# Finding the pressure that gives SnS2 (Fd-3m) the wanted minimum direct gap

At which pressure does the minimum direct gap of SnS2 (Fd-3m) reach 2.221 eV, within 0.004 eV? We answer this with B1WC calculations in VASP. We relax the crystal structures with HSE06 before these calculations. We can run the calculations only at 0, 1, 2 and 3 GPa.

At 0 GPa, the first calculation yields 2.308 eV. We begin at the edge of the range and get a value that is too high. This leaves one direction open, so we continue with 2 GPa and obtain 2.252 eV.

Fitting a straight line to the last two runs puts the target near 3.1 GPa. We take 3 GPa, the closest setting, which yields 2.222 eV. This lies within the tolerance, so the search stops here after three runs.